The search concerns 10 crystals of space group Pmm2, and the goal is a maximum zone-centre phonon frequency without LO shift of 416.6 cm⁻¹, within 20.0 cm⁻¹. With LDA in the unnamed code, the candidates are calculated one at a time.

For every candidate the volume per atom is already known from earlier calculations. The table below collects these values.

```
candidate,volume per atom (Å³)
SrTiSnPbO6,12.51
BaSrTiSnO6,12.62
Ru2AsTe,17.25
Ru2AsO,12.50
TiSnTeO2,19.08
SrCaTiSnO6,12.22
B4PN3,10.29
Ga3BSbP3,19.02
Cs2ZnPbBr6,33.64
AlGa3SbAs3,23.48
```

In the search that follows, one guide is the trend seen earlier for crystals of space group Pmm2: where the volume per atom is larger, the maximum zone-centre phonon frequency without LO shift is mostly lower. A first calculation, for Cs2ZnPbBr6, yields a maximum zone-centre phonon frequency without LO shift of 250.3 cm⁻¹. Below the target as it is, this result calls for a crystal with a smaller volume per atom. The choice falls on AlGa3SbAs3, with 23.48 Å³, which gives 367.4 cm⁻¹. Drawing a straight line through the last two points, one expects the target at a volume per atom of roughly 19.21 Å³. The nearest remaining crystal is TiSnTeO2, with 19.08 Å³, which yields 796.7 cm⁻¹. In this case the search yields no crystal that meets the requirement. According to the calculations and the rule that directed the choice of candidates, the volume per atom sought lies between 19.08 Å³ and 23.48 Å³. None of the untried crystals has a value there. The closest of the results, 367.4 cm⁻¹, was obtained for AlGa3SbAs3 in the course of three runs.